This entry determines, by EAM calculations in LAMMPS, the biaxial strain in the (0001) plane at which FeNi3 (R-3m) attains an in-plane stress of 3.48 GPa within 0.70 GPa. The available settings are limited to -2, -1, +1 and +2 %. No other settings can be run.

The run at +2 % comes first and gives 6.20 GPa. The value so far is too high. Since more stretching needs more tensile stress, I move to +1 %, which gives 3.36 GPa. This result lies close enough to 3.48 GPa, and the search ends after two runs. Exactly 3.48 GPa would, by interpolation between the runs, lie at about +1.04 %.